# Screening crystals that contain gallium for a target effective electron mass

Using PBEsol in VASP 6.6.1, candidates from 16 crystals that contain gallium are calculated in turn to find an effective electron mass of 0.44 mₑ, within 0.02 mₑ. Earlier calculations give the band gap of every candidate:

```
candidate     structure  band gap (eV)
Al2GaN3            Immm           2.63
Y4AlGaIn4N10         Pm           1.42
Al7GaN8            Cmmm           3.38
Sc2GaInO6         P-6m2           2.33
AlGaAg2S4        P222_1           1.37
MgGaInO4            R3m           2.07
LiLa4GaO8          C2/m           2.64
GaInCu2O4          P2/m           0.55
AlGaCu2O4          Imm2           1.46
Sc3GaN4          P2_1/m           0.46
NaGa2AgSe4          I-4           0.89
GaCuSeS             P-4           0.52
YGaO3               R3c           3.79
ScAlGa2O6           R-3           3.73
Sc3Al4GaO12          R3           4.59
Y2Al3GaN6            P1           2.23
```

Earlier results for crystals that contain gallium show that those with a larger band gap mostly have a larger effective electron mass. This guides the choice. The search begins with ScAlGa2O6, whose effective electron mass is 0.39 mₑ. To raise the result, the next crystal has a larger band gap: YGaO3, at 3.79 eV. Its calculation gives 0.45 mₑ. The search ends here, with this crystal as the answer.